The search determines the strain along [11-20] under uniaxial stress at which the volume per atom of ZnCd2Cl6 (P-3m1) reaches 23.40 Å³ to within 0.02 Å³, using r2SCAN+D3(BJ) calculations in GPAW 26.7.0. The runs are restricted to 0, +1.5, +3 and +4.5 %.

A first calculation at +4.5 % yields 23.61 Å³. With the current value too high, the search moves to +3 %, because stretching a crystal usually gives it more volume. This setting gives 23.50 Å³.

A straight line through the last two runs reaches the target at about +1.6 %, and the nearest available setting, +1.5 %, gives 23.40 Å³. As this lies within the tolerance, no further runs are needed. The search took three runs.